### Finding the biaxial strain in the (001) plane that gives GaInSe2 (I222) its target band gap

We want the biaxial strain in the (001) plane at which the band gap of GaInSe2 (I222) comes to 0.263 eV, give or take 0.006 eV. Calculations with r2SCAN in VASP 6.6.1 should tell us. For this study, runs are limited to -0.75, 0, +0.75 and +1.5 %, with nothing in between.

At 0 %, the first result is 0.225 eV.
Too low so far. One run is not enough to know which way to go, so a second one at +1.5 % follows, giving 0.306 eV.
The straight line through the two most recent runs hits the target around +0.70 %. At +0.75 %, the nearest available setting, we get 0.264 eV.
That is inside the tolerance, so the search stops here after three runs.